It is to be determined at which pressure the density of Mg2ZnO3 (Pmmm) is 4.75 g/cm³, with a tolerance of 0.01 g/cm³. vdW-DF-C09 calculations in SIESTA are used for this. Runs are possible at 0, 1.5, 3, 4.5 and 6 GPa and at no other settings.

A first run was made at 0 GPa, giving 4.67 g/cm³. Because pressure raises the density, a value that is too low indicates on which side the next setting should lie. The run is therefore made with 1.5 GPa. It gives 4.72 g/cm³.

The linear estimate based on the last two runs is about 2.4 GPa. Since 3 GPa is the nearest available setting, it was chosen, giving 4.76 g/cm³. The tolerance is met, so the search is ended here.